The task is to find the biaxial strain in the (100) plane at which Cu2AgSn (Amm2) has a volume per atom of 15.43 Å³. A deviation of 0.02 Å³ is allowed. Each run uses PBEsol in VASP. Only a fixed set of settings is available. These are -1, 0, +1 and +2 %.

We begin with +1 %. This gives 15.56 Å³. The result so far is too high. We know that stretching a crystal usually gives it more volume. So the next run uses 0 %. It gives 15.42 Å³. The tolerance is met. The search took two runs in total. By interpolation between the runs, the value 15.43 Å³ lies at about +0.07 %.